Matching a prescribed maximum atomic spin moment within a set of films that contain oxygen

One at a time, 14 films that contain oxygen are calculated with PBE in GPAW until one gives a maximum atomic spin moment of 1.824 μB within 0.200 μB.

For each candidate, the mean nearest-neighbour distance from earlier calculations is shown below.

\begin{tabular}{lrrr}
\hline
candidate & crystal structure & film & mean nearest-neighbour distance (Å) \\
\hline
TiCrO4(010) & Cmmm & 9.7 Å & 1.89 \\
BaSrMnO4(001) & – & 12 Å, Ba at the surface & 2.13 \\
CrAuO2(11-20) & R-3m & 9.1 Å & 1.98 \\
MoGeO4(010) & Cmmm & 6.7 Å & 1.89 \\
Sr2MnO4(001) & – & 12 Å, Sr at the surface & 2.11 \\
SrFePbO4(001) & – & 12 Å, Pb at the surface & 2.09 \\
Sr2FeO4(001) & – & 12 Å, Sr at the surface & 2.11 \\
MnFeO2(001) & I4\_1/amd & 6.7 Å & 2.15 \\
TiNbO4(100) & I-4m2 & 3.9 Å & 1.88 \\
MoO2(100) & P4\_2/mnm & 11.7 Å & 1.97 \\
VO2(010) & Pnma & 7.7 Å & 1.77 \\
Sr3Mn2O5(001) & – & 13 Å, Mn at the surface & 2.30 \\
TiTaO4(100) & I-4m2 & 3.9 Å & 1.91 \\
MnZnSO(11-20) & P3m1 & 7.3 Å & 2.04 \\
\hline
\end{tabular}

The choice of candidates relies on a trend from earlier results for films that contain oxygen: a larger mean nearest-neighbour distance mostly goes with a larger maximum atomic spin moment.

We begin with Sr3Mn2O5(001), obtaining 4.375 μB. Since the value is too high, MnZnSO(11-20) is tried next, having a smaller mean nearest-neighbour distance of 2.04 Å. It yields 4.283 μB. Next is VO2(010), whose mean nearest-neighbour distance of 1.77 Å is smaller. Its result is 1.188 μB. A straight line through the last two results puts the target at a mean nearest-neighbour distance of about 1.83 Å. Closest among those left is TiNbO4(100) (1.88 Å), which gives 0.000 μB. With TiNbO4(100), the rule of thumb based on mean nearest-neighbour distance fails, and the result moves away from the target. The search continues. Next is CrAuO2(11-20), whose mean nearest-neighbour distance of 1.98 Å is larger. Its result is 2.708 μB. Next comes MoO2(100), whose mean nearest-neighbour distance of 1.97 Å is closest to the linear estimate of 1.95 Å. Its result is 1.784 μB. Since this agrees with the target of 1.824 μB, the search ends with this crystal.